This memo tracks a search on ZrHf3C4 (Cmmm). The strain along [100] under uniaxial stress is varied until the volume per atom is 12.239 Å³ within 0.020 Å³. All runs use PBEsol in VASP. The calculations cover -1.5, 0, +1.5 and +3 %. No other settings are available.

First run, at 0 %: 12.341 Å³.
The last result was too high. The next step follows because stretching a crystal usually gives it more volume. It is -1.5 %, which gives 12.237 Å³.
This is within the tolerance. The search ends after two runs.
Between the runs, the interpolated setting for 12.239 Å³ is about -1.47 %.